For KBrO3 (R3m), we vary the biaxial strain in the (0001) plane until the volume per atom matches 18.23 Å³ to within 0.02 Å³, calculated with PBE in VASP. Calculations are available only at -3, -2, -1 and 0 %.

The first run, at 0 %, gives 18.56 Å³. The value obtained so far is too high. It is known that stretching a crystal usually gives it more volume, so the search moves to -1 % and obtains 18.39 Å³. The last two results, joined by a straight line, meet the target at roughly -1.9 %. At -2 %, the nearest setting, the calculation yields 18.22 Å³. The search is complete after three runs, since this value matches the target within the tolerance.

Below, the runs appear in the order in which they were made.

```
strain (%),volume per atom (Å³)
0,18.56
-1,18.39
-2,18.22
```